**Biaxial strain in the (001) plane needed for a given Fermi velocity in TiTaRe2 (P2/m)**

The aim is to find the biaxial strain in the (001) plane at which TiTaRe2 (P2/m) has a Fermi velocity of 5.42 ×10⁵ m/s, within 0.01 ×10⁵ m/s. Method: LDA in FLEUR MaX-R8.1. Before these calculations, each structure was relaxed with PBE. The search is limited to -1.5, -1, -0.5 and 0 %, as runs at other settings are not possible.

The search starts at 0 %, with a result of 5.28 ×10⁵ m/s. Starting at the extreme setting left a value that is too low. Every remaining setting lies on one side. The next run uses -1 % and gives 5.42 ×10⁵ m/s. Close enough to the target. Search finished after two runs.